Determination of the biaxial strain in the (0001) plane at which AlInAsP (R3m) attains a specified maximum zone-centre phonon frequency without LO shift

At which biaxial strain in the (0001) plane does the maximum zone-centre phonon frequency without LO shift of AlInAsP (R3m) come to 328.34 cm⁻¹, to within 3.00 cm⁻¹? This is answered here by GFN1-xTB calculations using tblite. Runs are limited to the following settings: 0, +1, +2 and +3 %.

A first calculation is made at 0 %, with the result 385.91 cm⁻¹. At the outermost setting used in the first run, the value came out too high, which leaves only the settings on one side. Of these, +2 % is taken next and gives 348.83 cm⁻¹. From a straight line through the two latest points, the target is expected at about +3.1 %. A run at +3 %, the nearest possible setting, gives 330.37 cm⁻¹. The result agrees with the target, 328.34 cm⁻¹, to within the tolerance. The search is therefore stopped.